Finding the strain along a shortest lattice vector under uniaxial stress that sets the mean nearest-neighbour distance of Pt2SnTe3SeS2 (single layer)

Question: at which strain along a shortest lattice vector under uniaxial stress does the mean nearest-neighbour distance of Pt2SnTe3SeS2 (single layer) reach 2.5108 Å, within 0.0007 Å? We answer this with PBEsol calculations in GPAW. The list of possible settings is fixed: -2.4, -1.2, 0, +1.2 and +2.4 %. Runs at other settings are not possible.

The search begins at 0 %, with a result of 2.5127 Å. The search stands at a value that is too high. It is known that stretching a crystal usually moves its atoms apart. Following that, the next setting is -1.2 %. It gives 2.5093 Å. No setting reaches the target of 2.5108 Å. The results for -1.2 % and 0 % lie on either side of it. Neither is within the tolerance. The closest is -1.2 %, with 2.5093 Å. A straight line between the two results reaches the target at about -0.7 %.